Using SevenNet-l3i5 in SevenNet 0.13.0, I vary the biaxial strain in the (001) plane until the minimum optical phonon frequency of ZrHfN2 (P4/mmm) is 135.28 cm⁻¹ to within 0.80 cm⁻¹. I can only run the calculations at 0, +1, +2 and +3 %.

First setting tried: 0 %. Result: 140.23 cm⁻¹. My starting point was already at the end of the range, and the result there was too high. That leaves only one direction to go, so the next run was +1 %, which gave 136.76 cm⁻¹. The last step went the right way but not far enough, so I went further, to +3 %. It gives 128.47 cm⁻¹. I picked +2 %, between +1 % and +3 %, because the target lies between their results. It gives 132.90 cm⁻¹. Neither +1 % nor +2 % gets within tolerance of the target, although 135.28 cm⁻¹ lies between their results and they are adjacent settings. I note +1 % as the closest, with 136.76 cm⁻¹. A straight line through both results crosses 135.28 cm⁻¹ at about +1.4 %.